The question is which share of Sb replaced by As gives AlSb (zinc blende) a bulk modulus of 85.7 GPa, with a tolerance of 2.0 GPa. MACE-MPA-0 calculations in MACE settle it. The choice is limited to 0, 25, 50, 75 and 100 %, since calculations are possible at these settings and at no others.

At 0 %, the first calculation gives 53.6 GPa. The search began at the limit of the available settings, and the result there was too low. With only one direction left open, the next run took 50 % and returned 60.3 GPa. The last step went the right way but not far enough, so 100 % comes next. It gives 85.6 GPa. This is within the tolerance. The search is complete after three runs.